We have 11 zinc-doped crystals and want one with a change in volume per atom of -0.691 %, allowing 0.090 %. Calculations with r2SCAN+D3(BJ) in VASP are made for one candidate at a time. We start from values of distance to the site's neighbours that were already calculated for every candidate:

```json
[
  {"candidate": "WS2", "crystal structure": "P6_3/mmc", "defect": "Zn-doped, cell of 24 atoms", "mean distance to neighbours (Å)": 2.4563},
  {"candidate": "AlGaIn2Te4", "crystal structure": "P3m1", "defect": "Zn-doped, cell of 32 atoms", "mean distance to neighbours (Å)": 2.6120},
  {"candidate": "GaInSe2", "crystal structure": "P3m1", "defect": "Zn-doped, cell of 32 atoms", "mean distance to neighbours (Å)": 2.5017},
  {"candidate": "Ga2In2Te3S", "crystal structure": "P3m1", "defect": "Zn-doped, cell of 32 atoms", "mean distance to neighbours (Å)": 2.6237},
  {"candidate": "SbI3", "crystal structure": "R-3", "defect": "Zn-doped, cell of 32 atoms", "mean distance to neighbours (Å)": 2.8551},
  {"candidate": "Mg2Al2Se5", "crystal structure": "P-3m1", "defect": "Zn-doped, cell of 36 atoms", "mean distance to neighbours (Å)": 2.4457},
  {"candidate": "Ga5SbAs4", "crystal structure": "R3m", "defect": "Zn-doped, cell of 30 atoms", "mean distance to neighbours (Å)": 2.4405},
  {"candidate": "Ga2In2Se3S", "crystal structure": "P3m1", "defect": "Zn-doped, cell of 32 atoms", "mean distance to neighbours (Å)": 2.4222},
  {"candidate": "Al2TeSe", "crystal structure": "P3m1", "defect": "Zn-doped, cell of 32 atoms", "mean distance to neighbours (Å)": 2.5070},
  {"candidate": "GeS2", "crystal structure": "P4_2/nmc", "defect": "Zn-doped, cell of 24 atoms", "mean distance to neighbours (Å)": 2.2864},
  {"candidate": "GaIn3Se4", "crystal structure": "P3m1", "defect": "Zn-doped, cell of 32 atoms", "mean distance to neighbours (Å)": 2.5226}
]
```

For zinc-doped crystals, earlier results suggest that distance to the site's neighbours and change in volume per atom mostly move in opposite directions. A candidate with a larger distance to the site's neighbours is therefore likely to have a smaller change in volume per atom, and we choose accordingly.

We begin with Zn-doped Ga2In2Se3S, for which the calculation gives -2.484 %. The value lies below the target. Moving to a smaller distance to the site's neighbours, we calculate Zn-doped GeS2, whose distance to the site's neighbours is 2.2864 Å, and get -0.745 %. That is close enough to the target of -0.691 %, so this crystal is our answer.